### Reaching a target band gap in W2Mo2Te3Se5 (P3m1) by adjusting the strain along [11-20] under uniaxial stress

The target is a band gap of 0.240 eV for W2Mo2Te3Se5 (P3m1), with a tolerance of 0.003 eV. Runs with rev-vdW-DF2 in CP2K 2026.2 are made at different values of the strain along [11-20] under uniaxial stress until it is met. No settings other than -3, -2, -1 and 0 % can be run.

The first setting tried is 0 %. It gives 0.172 eV. The opening run, at an outermost setting, returned a value below the target. All remaining candidates lie on one side of it. The search continues with -1 %, which gives 0.232 eV. The right direction is now known, but more is needed. The next run at -3 % gives 0.253 eV. Fitting a straight line through the last two runs suggests about -1.8 %. At -2 %, the nearest available setting, the value is 0.245 eV. The settings -2 % and -1 % are neighbours, and their results enclose the target of 0.240 eV. Both fall outside the tolerance. Of the two, -2 % is closer, with 0.245 eV. The target would be reached at about -1.6 % on a straight line between them.